Locating the biaxial strain in the (001) plane at which MnFe3Co2Ni2 (Fmmm) attains a given volume per atom

We sought the biaxial strain in the (001) plane at which the volume per atom of MnFe3Co2Ni2 (Fmmm) reaches 11.60 Å³ to within 0.02 Å³, using PBE calculations in GPAW 26.7.0. Runs are available at -1, 0, +1 and +2 % and at no other settings.

The first calculation, at 0 %, gave 11.73 Å³. It is known that stretching a crystal usually gives it more volume. With the current value too high, the search moved to -1 %, where the result was 11.60 Å³. With this value inside the tolerance, the search was concluded.